The question is which pressure brings the change in volume per atom of Ce2ZrCoO6 (Fm-3m) to -2.76 %, within 0.30 %. Calculations with PBE in the unnamed plane-wave code answer it. The set of possible settings is limited to 3, 6, 9 and 12 GPa.

Starting at 3 GPa yields -1.73 %. The first setting lay at the edge of the range. The resulting value was too high. The search could only continue in one direction. It continued with 9 GPa. The value there is -4.80 %.

A straight line through the last two results points to roughly 5.0 GPa. The next run uses 6 GPa, the nearest setting. It yields -3.32 %. The search ends without a match. The target of -2.76 % lies between the results for 3 GPa and 6 GPa. Both results fall outside the tolerance. 6 GPa comes closest, with -3.32 %. Linear interpolation puts the target at about 4.9 GPa.